Goal: an in-plane stress of -1.359 GPa ± 0.300 GPa for SnTe (rock salt), by varying the biaxial strain in the (001) plane. Calculations: PBEsol, VASP 6.6.1. The calculations can be run at -2, -1, +1 and +2 % and at no other setting.

At +2 %: 2.454 GPa. More stretching needs more tensile stress. With the value too high, the search moves to +1 %, which gives 1.309 GPa. The last two runs, joined by a straight line, point to about -1.3 %. At -1 %, the closest available, the result is -1.489 GPa. The result is close enough to -1.359 GPa, so the search is complete after three runs.